Among 9 crystals of four elements, one with a transverse speed of sound of 2.39 km/s, within 0.09 km/s, was sought. Each candidate was calculated in turn with MACE-MPA-0 in MACE.

Known values of the mean atomic mass for the candidates were as follows:

```
candidate   structure  mean atomic mass (u)
LaInRh2Sb        I4mm                116.26
ZrHfCo4Si4       C2/m                 61.78
Si2Ge3Sn2C       Pmm2                 65.44
TiNbNO3          P2_1                 33.80
SrTi2SnO6        Amm2                 39.81
NbVCN            Pmm2                 42.47
Ta2NbSiC2        I4mm                 84.49
RbKSb2O6       P4/mmm                 46.41
Zn2Hg2SeS3        R3m                 88.39
```

Earlier results for crystals of four elements showed that those with a higher mean atomic mass mostly had a lower transverse speed of sound. This guided the choice of candidates.

ZrHfCo4Si4 came first and gave a transverse speed of sound of 3.65 km/s. Being too high, the result pointed to a higher mean atomic mass. Zn2Hg2SeS3 (88.39 u) was calculated next and gave 1.83 km/s. From the last two results, a linear estimate placed the target near a mean atomic mass of 80.20 u. The candidate closest to this, Ta2NbSiC2 with 84.49 u, gave 2.92 km/s. Search stopped after three runs. The results and the guiding rule placed the mean atomic mass of the wanted crystal between 84.49 u and 88.39 u. No candidate left untried had a mean atomic mass in that interval. Closest result: Ta2NbSiC2, with 2.92 km/s.